The aim is the biaxial strain in its plane at which NbSe2 (single layer) has a film height of 3.29 Å, to within 0.01 Å. Calculations use PBEsol in VASP 6.6.1. Only the settings 0, +1.2, +2.4 and +3.6 % are available for calculation, and no values in between can be run.

First, +3.6 %: the run gives 3.26 Å. The first run used the setting at one end of the range, and its result was too low. Only settings on one side remain, so the next run used +2.4 %, which gave 3.29 Å. This is within the tolerance. The search is complete after two runs.